The question is at which biaxial strain in the (001) plane the density of KTaO3 (cubic perovskite) reaches 7.11 g/cm³, within 0.01 g/cm³. I answered it with rev-vdW-DF2 calculations in CP2K. The choice is limited to -0.75, 0, +0.75 and +1.5 %, so any answer has to be one of those.

The run at 0 % is the starting point, and it yields 7.03 g/cm³. At this point the result is too low. The physics helps here: stretching a crystal usually lowers its density. So -0.75 % is the sensible next step, and it returns 7.11 g/cm³. That meets the target within the tolerance, and the search ends here.